**Finding the biaxial strain in the (0001) plane that gives Ti2AlGaO6 (R3) the wanted density**

The question is simple to state: what biaxial strain in the (0001) plane gives Ti2AlGaO6 (R3) a density of 4.77 g/cm³, to within 0.01 g/cm³? Calculations with PET-OMat-S in UPET 0.3.1 provide the answer. The settings at which I am able to carry out runs are -1.5, 0, +1.5 and +3 %.

A run at 0 % comes first, and it yields 4.69 g/cm³.

My result is too low at this point. Since stretching a crystal usually lowers its density, the next setting should be -1.5 %. It gives 4.77 g/cm³.

That meets the tolerance, and the search is complete.